Which of 10 crystals that contain manganese has a Fermi velocity of 2.8 ×10⁵ m/s, to within 0.1 ×10⁵ m/s? To answer this, the Fermi velocity is calculated for one candidate at a time, with PBEsol in Quantum ESPRESSO. The following table shows the mean nearest-neighbour distance of the candidates, as found in earlier calculations.

| candidate | mean nearest-neighbour distance (Å) |
|---|---|
| Mn2ReSi (Heusler) | 2.47 |
| MnAu2 (I4/mmm) | 2.74 |
| MnGaNi2 (Heusler) | 2.47 |
| MnNiTe2 (R-3m) | 2.68 |
| MnAl3 (Cu3Au type) | 2.70 |
| MnNi2Sb (Heusler) | 2.58 |
| MnCo2 (CdI2 type) | 2.40 |
| LiMn (CsCl type) | 2.62 |
| MnPdTe2 (P-3m1) | 2.78 |
| MnCo2Pt (Pmmm) | 2.45 |

Within crystals that contain manganese, earlier calculations suggest that a larger mean nearest-neighbour distance usually comes with a higher Fermi velocity. That tendency guides which candidate is tried next.

1. We start with MnAu2. Its Fermi velocity is 8.1 ×10⁵ m/s.
2. Since the value exceeds the target, the next candidate should have a smaller mean nearest-neighbour distance. This is MnCo2, at 2.40 Å, which yields 2.9 ×10⁵ m/s.

The result fits the target, so this is the crystal in question. In all, two runs were made.